# Finding a crystal with a wanted density among crystals that contain nickel

Among 11 crystals that contain nickel, I looked for one with a density of 8.27 g/cm³, within 0.20 g/cm³, calculating the density with rev-vdW-DF2 in VASP 6.6.1 for one candidate at a time.

The known values of mean atomic mass for the candidates are these:

| candidate | mean atomic mass (u) |
|---|---|
| LaNi2Si2 (I4/mmm) | 62 |
| NiBr3 (R-3) | 75 |
| NiSb2Te4 (R-3m) | 116 |
| Li2Ni3F8 (R-3m) | 26 |
| Co2NiBrCl5 (Cm) | 48 |
| NiPt3 (Cu3Au type) | 161 |
| NiH2O2 (P3m1) | 19 |
| InNi (P6/mmm) | 87 |
| TiNiCl6 (R3) | 40 |
| ScNiSb (half-Heusler) | 75 |
| CoNiBr4 (P2/m) | 73 |

Earlier results for crystals that contain nickel show that those with a higher mean atomic mass mostly have a higher density. I used this to guide the choice of candidates.

1. The search began with Li2Ni3F8, which gave 3.86 g/cm³.
2. The result being too low, the next candidate was LaNi2Si2, which has a higher mean atomic mass (62 u). It gave 6.39 g/cm³.
3. On a straight line through the two latest results, the target corresponds to a mean atomic mass of about 89 u. Among the remaining crystals, InNi is closest at 87 u. It gave 8.35 g/cm³.

The search can stop here, as this crystal matches the target value, 8.27 g/cm³.